The search covers 11 films with (10-10) faces. The goal is a surface energy of 0.51 J/m², within 0.07 J/m². Each candidate is calculated in turn with PBE in GPAW.

Earlier calculations give the mean nearest-neighbour distance for each candidate. They are listed below.

<table>
<tr><th>candidate</th><th>crystal structure</th><th>film</th><th>mean nearest-neighbour distance (Å)</th></tr>
<tr><td>MoC(10-10)</td><td>NiAs type</td><td>7.6 Å</td><td>2.134</td></tr>
<tr><td>CoSn(10-10)</td><td>P6/mmm</td><td>6.1 Å</td><td>2.543</td></tr>
<tr><td>Sn2PbS3(10-10)</td><td>P-3m1</td><td>3.6 Å</td><td>2.570</td></tr>
<tr><td>Al6Cu2Ru(10-10)</td><td>P-3m1</td><td>10.6 Å</td><td>2.480</td></tr>
<tr><td>MnFeTe2(10-10)</td><td>P-3m1</td><td>3.6 Å</td><td>2.668</td></tr>
<tr><td>Li3YBi2(10-10)</td><td>P-3m1</td><td>16.1 Å</td><td>2.857</td></tr>
<tr><td>Na2BrCl(10-10)</td><td>R-3m</td><td>10.8 Å</td><td>2.737</td></tr>
<tr><td>Fe2Si(10-10)</td><td>P-3m1</td><td>10.2 Å</td><td>2.370</td></tr>
<tr><td>CaMgS2(10-10)</td><td>R-3m</td><td>4.5 Å</td><td>2.571</td></tr>
<tr><td>Cu3AuSn4(10-10)</td><td>P-3m1</td><td>11.0 Å</td><td>2.627</td></tr>
<tr><td>Ni2Ge3(10-10)</td><td>P-3m1</td><td>7.0 Å</td><td>2.344</td></tr>
</table>

The candidates are films with (10-10) faces. In earlier results for such crystals, a larger mean nearest-neighbour distance mostly went with a lower surface energy. This rule guides the search. The first calculation, for MoC(10-10), gives 2.17 J/m². The result is above the target, so a crystal with a larger mean nearest-neighbour distance comes next. This is Cu3AuSn4(10-10), with 2.627 Å. Its result is 0.68 J/m². A straight line through the last two results puts the target at a mean nearest-neighbour distance of about 2.683 Å. Of the candidates left, MnFeTe2(10-10) is closest, at 2.668 Å. It gives 0.51 J/m². MnFeTe2(10-10) meets the target with 0.51 J/m². That took three runs.